The aim is to find, among 10 crystals of space group Cm, one with a minimum direct gap of 0.7 eV to within 0.1 eV. Each candidate is calculated in turn with PBEsol+D3 in GPAW. Structures used here come from earlier relaxations with r2SCAN+D3(BJ).

The known mean atomic mass of all candidates is listed in the following table.

\begin{tabular}{lr}
\hline
candidate & mean atomic mass (u) \\
\hline
Sn3Se5S & 87.01 \\
In4Se3S & 91.03 \\
Sn2SeS3 & 68.76 \\
Bi3SbTeSe3S2 & 117.73 \\
Bi3SbTe6 & 151.43 \\
In4Te2SeS & 103.19 \\
Al4Se3S & 47.11 \\
GaIn5Te3Se3 & 105.29 \\
BiSbTe2Se & 132.98 \\
Ga4Se3S & 68.48 \\
\hline
\end{tabular}

Candidates are chosen using a trend seen in earlier results for crystals of space group Cm. Those with a higher mean atomic mass mostly show a smaller minimum direct gap. The first candidate is BiSbTe2Se, and its minimum direct gap comes out as 0.2 eV. Too low. The next choice is In4Te2SeS, whose mean atomic mass of 103.19 u is lower, and its result is 0.2 eV. This is too low, so the next candidate has a lower mean atomic mass: Ga4Se3S, with 68.48 u. It gives 1.1 eV. Linear estimate from the last two results: a mean atomic mass of about 83.91 u. The nearest remaining candidate, Sn3Se5S at 87.01 u, gives 0.7 eV. With this, the crystal that was looked for is found.